### Finding the share of V replaced by Ti that gives VWN2 (Imm2) a chosen mean nearest-neighbour distance

This section looks for the share of V replaced by Ti at which VWN2 (Imm2) has a mean nearest-neighbour distance of 2.1318 Å. A deviation of 0.0008 Å is allowed. The calculations use PBE in SIESTA. Results can be computed for 0, 33.3, 66.7 and 100 %, but not for any other setting.

The first calculation is at 0 %. The result is 2.1288 Å.

The first result, taken at the outermost setting, was under the target. The search can only move one way from there, so 33.3 % followed, giving 2.1321 Å. The target of 2.1318 Å is met within the tolerance. The search took two runs.